## Selecting from crystals that contain aluminium by band gap

We seek, among 10 crystals that contain aluminium, a crystal with a band gap of 1.13 eV. A deviation of 0.07 eV is accepted. Each candidate is calculated separately with PBEsol, using Quantum ESPRESSO. Before these calculations, all structures were relaxed with r2SCAN.

The table gives the mean atomic mass of each candidate. These values are known in advance.

```
candidate    structure  mean atomic mass (u)
Al3Cu           P4/mmm                    36
GaAlAs2           P3m1                    62
Al3InO6             Pm                    29
AlIn2BSb4         Pmm2                    94
ScAl3N4             Cm                    23
TaAlPb2O6         Pmm2                    72
Al2Os             Immm                    81
NbAl3           I4/mmm                    43
AlCdS2Cl          P2/m                    48
AlSb       zinc blende                    74
```

Among crystals that contain aluminium, a higher mean atomic mass mostly goes with a smaller band gap. We use this to guide the search.

The search starts with TaAlPb2O6, which gives 1.52 eV.

The value is too high. A higher mean atomic mass is called for, so Al2Os comes next (81 u). The result is 0.00 eV.

The last two results define a straight line. It reaches the target at a mean atomic mass of about 74 u. Among those left, AlSb is closest, at 74 u, and gives 1.16 eV.

This crystal meets the requirement, and the search ends.